We calculate the volume per atom of ZrAl3 (I4/mmm) with PET-MAD-S 1.6 in UPET 0.3.1 at several values of the biaxial strain in the (001) plane, and stop when it reaches 18.02 Å³ within 0.06 Å³. At present the workflow accepts just the settings 0, +1.5, +3 and +4.5 %.

Our first run uses 0 % and returns 17.30 Å³.
The current value is too low, and stretching a crystal usually gives it more volume. The next run therefore uses +1.5 % and returns 17.67 Å³.
The last two runs define a straight line that meets the target at roughly +2.9 %. We take +3 %, the nearest available setting, and obtain 18.04 Å³.
This lies within the tolerance, and the search closes after three runs.